We are looking among 13 films that contain aluminium for one with an ionisation energy of 5.226 eV, to within 0.040 eV. Each candidate is calculated separately with PBEsol in GPAW. For each candidate, the band gap is known from earlier calculations and is given in the following table.

\begin{tabular}{lrrr}
\hline
candidate & crystal structure & film & band gap (eV) \\
\hline
Al3In2As5(100) & Imm2 & 4.1 Å & 1.7 \\
Al2SbAs(11-20) & P3m1 & 4.2 Å & 1.7 \\
AlIn2Sb3(100) & I-4m2 & 9.1 Å & 0.7 \\
AlInP2(010) & Cm & 8.0 Å & 1.8 \\
Al2SbP(11-20) & P3m1 & 12.3 Å & 0.8 \\
InAlN2(110) & P4/mmm & 6.6 Å & 0.2 \\
Al2TeC(11-20) & R3m & 9.1 Å & 0.4 \\
Al2GaSb2As(100) & Imm2 & 4.2 Å & 1.5 \\
AlGa2SbAs2(010) & Imm2 & 4.1 Å & 1.1 \\
AlGa4As5(010) & Cm & 4.0 Å & 1.6 \\
AlIn2Sb2P(010) & Imm2 & 8.8 Å & 0.4 \\
AlGa2As3(110) & Cmc2\_1 & 11.8 Å & 1.2 \\
AlIn4SbP4(100) & I-4 & 9.3 Å & 0.9 \\
\hline
\end{tabular}

Among films that contain aluminium, a larger band gap mostly goes with a higher ionisation energy, according to earlier results. This tells us where to look first. The first candidate is InAlN2(110). Its ionisation energy comes out as 3.733 eV. To bring the value up we choose a larger band gap: AlInP2(010) has 1.8 eV and gives 5.569 eV. A straight line through the last two results puts the target at a band gap of about 1.5 eV. Of the candidates left, Al2GaSb2As(100) comes nearest (1.5 eV), and it gives 5.226 eV. That meets the target of 5.226 eV within the tolerance, and the search stops here.